What biaxial strain in the (0001) plane puts the band gap of Ga7InP8 (P3m1) at 1.10 eV? Within 0.02 eV is good enough. We try settings one by one with revPBE in GPAW 26.7.0. Before these runs, the structures had already been relaxed, using LDA. The choices are 0, +1, +2 and +3 %. Those are the only settings we can run.

The first run is at +1 %, and it gives 0.97 eV. The value is too low. To see which way it moves, we need a second run. At +2 % it's 0.85 eV.

A linear estimate from the last two runs says about -0.1 %. Closest available is 0 %. It gives 1.09 eV. That is close enough to 1.10 eV. The search is done after three runs.